The task was to find the biaxial strain in the (0001) plane that brought the band gap of LaYH6O6 (P-6) to 5.45 eV, within 0.01 eV. Each run was an HSE06@PBE calculation done in GPAW 26.7.0. We did not relax the structures in this step. They had already been relaxed with r2SCAN. We restricted ourselves to -2.4, -1.2, 0, +1.2 and +2.4 %, because no calculations could be carried out at any other setting.

As a starting point we chose +1.2 %. The result was 5.48 eV. We were above the target and did not yet know the direction, so we tested -1.2 %. The result was 5.53 eV. From the last two points, a straight line gave about +2.6 % for the target. The nearest available setting was +2.4 %. It gave 5.46 eV. That result fell within the tolerance of the target, and we ended the search after three runs.